## Data on Cs2PbCl6 (Fm-3m): pressure and the resulting volume per atom

This section records a search for the pressure that brings the volume per atom of Cs2PbCl6 (Fm-3m) to 32.79 Å³, with a tolerance of 0.80 Å³. All runs use PET-OMat-S in UPET 0.3.1. Calculations are available only at the following settings: 0, 1.5, 3 and 6 GPa.

At 3 GPa, the first run yields 29.09 Å³. As the result to date is too low, and because pressure lowers the volume per atom, the search moves to 1.5 GPa. This gives 31.31 Å³.

A linear estimate from the last two runs puts the target at about 0.5 GPa. The closest setting available is 0 GPa, and it gives 35.46 Å³. Between the adjacent settings 0 GPa and 1.5 GPa the result passes through the target of 32.79 Å³, but neither value is within the tolerance, so no setting is found. Of the two, 1.5 GPa comes closest, at 31.31 Å³. By linear interpolation the target corresponds to approximately 1.0 GPa.